Question: which of the 10 crystals of 5 elements has a formation energy of -2.4142 eV/atom, within 0.0900 eV/atom? The formation energy is calculated with PBEsol in GPAW 26.7.0, one candidate at a time.

The table lists the volume per atom of each candidate as obtained in earlier calculations.

| candidate | volume per atom (Å³) |
|---|---|
| BaSrTiPbO6 (Cm) | 13.6 |
| CaZrTiPbO6 (Aem2) | 13.1 |
| ZnCu2GeTe2Se2 (P1) | 23.9 |
| CaHfSnPbO6 (F-43m) | 13.5 |
| NaLiTaNbS6 (R3) | 20.6 |
| SiGeSnPbO8 (Pmmm) | 11.0 |
| RbPTeH2O3 (Cm) | 17.4 |
| Ti2MnAl2FePd2 (P-4m2) | 13.4 |
| Cd2Pb2TeSe2S (P4/mmm) | 25.9 |
| In2BiSbSe2S2 (Cm) | 25.3 |

The choice is guided by earlier results for crystals of 5 elements, in which those with a larger volume per atom mostly also have a higher formation energy.

1. Run 1, Cd2Pb2TeSe2S: -0.3764 eV/atom.
2. Since the last result is too high, the next candidate has a smaller volume per atom: BaSrTiPbO6, at 13.6 Å³, giving -2.4743 eV/atom.

The target is -2.4142 eV/atom, and this crystal meets it. Total: two runs.